We searched for the biaxial strain in its plane that brought the electron affinity of GaS (single layer) to 4.3 eV, within 0.1 eV, using PBE calculations performed with GPAW 26.7.0. The grid of settings comprised 0, +1.2, +2.4 and +3.6 % only.

The search began at 0 %, where the value was 4.0 eV. A value that was too low came from the first run, which used an extreme setting. The remaining settings all lay on one side, so +1.2 % was taken next, with a result of 4.3 eV. With this result inside the tolerance, the search ended.